At which share of Zn replaced by Cd does the bulk modulus of ZnO (zinc blende) come to 129.7 GPa, within 2.0 GPa? Calculations with SevenNet-0, carried out in SevenNet 0.13.0, are used to answer this. The settings for which runs can be made are limited to 0, 25, 50, 75 and 100 %. Values between or beyond these cannot be calculated.

Starting at 100 %, the calculation gives 87.8 GPa. The first run, at the extreme setting, gave a value that was too low, which leaves only one direction open. The run at 50 % comes next and yields 112.6 GPa. A linear estimate from the last two results places the target at about 16 %. The closest setting available, 25 %, gives 121.1 GPa. Since the last step went the right way but fell short, the next run is at 0 %. It yields 129.4 GPa. This result is acceptable within the tolerance, which ends the search.